The question is this. At which strain along [100] under uniaxial stress does the volume per atom of NbW2Si6 (C222) reach 13.79 Å³, within 0.01 Å³? We answer it with calculations using r2SCAN in the unnamed code. Not every setting can be computed. The runs are limited to 0, +1, +2 and +3 %.

A first calculation at 0 % gives 13.70 Å³.

Here the result is too low. Since stretching a crystal usually gives it more volume, we can tell where to look rather than guess. The next run uses +2 %, and it yields 13.88 Å³.

The last two runs define a straight line. It meets the target at about +1.0 %, so we take the nearest setting, +1 %. The result is 13.79 Å³.

This is within the tolerance of the target, so the search ends after three runs.